This section looks for the share of Sb replaced by Bi that gives Sb2Te2Se (R-3m) a lattice parameter b of 4.247 Å, within 0.006 Å. All runs use r2SCAN+D3(BJ) in VASP 6.6.1. Calculations are available only at 0, 25, 50, 75 and 100 %.

The search starts at 0 %. The result is 4.191 Å. The first run used an extreme setting. Its value was too low. Only settings on one side remain. The next run uses 25 %. It gives 4.219 Å.

The last two runs define a straight line. It meets the target at about 50 %. The next run is at 50 %, the nearest available setting, and gives 4.246 Å. The tolerance is met. The search took three runs in total.